Calculations with PET-MAD-S 1.6 in UPET are used to locate the biaxial strain in the (0001) plane at which AlGa2InSe6 (R3) has a density of 5.57 g/cm³, within 0.01 g/cm³. Calculations are available only at 0, +0.8, +1.6 and +2.4 %.

The initial run is made at 0 % and gives 5.63 g/cm³.

It is known that stretching a crystal usually lowers its density. Given a result that is too high, the search continued with +0.8 %, which gave 5.57 g/cm³.

This satisfies the tolerance around the target 5.57 g/cm³, and the search concludes after two runs.